**Screening crystals that contain scandium for a specified effective electron mass**

Using LDA in FLEUR, we calculate the effective electron mass of 14 crystals that contain scandium one after the other until one reaches 0.47 mₑ within 0.02 mₑ. Before these calculations, we relax the crystal structures with PBE. The starting point is the band gap of each candidate, which earlier calculations supply as follows.

```
candidate          band gap (eV)
ScAlAg2O4 (P-3m1)            1.5
LaScAl2O6 (Imm2)             3.6
ScAl3N4 (P-43m)              3.1
ScAl2BiO6 (R3)               2.9
Y2ScInN4 (I-4m2)             0.7
ScAlN2 (P-4m2)               2.1
Sc2AlN3 (P-3m1)              0.3
ScGaO3 (R32)                 3.5
KScTeS (R3m)                 0.6
ScGa2N3 (P6_3mc)             2.1
Sc3In2N5 (C2/m)              1.5
ScInN2 (P4/mmm)              0.3
ScInN2 (P-3m1)               0.6
Sc3AlN4 (P-43m)              2.4
```

Among crystals that contain scandium, a larger band gap mostly goes with a larger effective electron mass, as earlier results show. The search uses this relation to choose its candidates. The first candidate is ScAlN2, and its effective electron mass comes out as 0.62 mₑ. This result is too high, so we turn to a crystal with a smaller band gap: ScAlAg2O4, whose band gap is 1.5 eV. It gives 0.47 mₑ. With this crystal the search reaches its goal. It takes two runs in all.